For Al2Ga3InN6 (Cm), the density should reach 5.01 g/cm³, give or take 0.03 g/cm³. The setting varied is the share of N replaced by As, and each run uses PBE in VASP 6.6.1. Runs are available only at the following settings: 0, 33.3, 66.7, 83.3 and 100 %.

Starting at 100 %, the calculation gives 4.66 g/cm³. Since the first value, taken at one end of the available settings, was too low, the remaining candidates all lie on a single side. Next comes 83.3 %, and it gives 4.78 g/cm³. From a straight line through the two latest results, the target should be reached at roughly 51 %. At 66.7 %, the nearest setting available, the result is 5.01 g/cm³. The result lies within the tolerance, and the search is finished.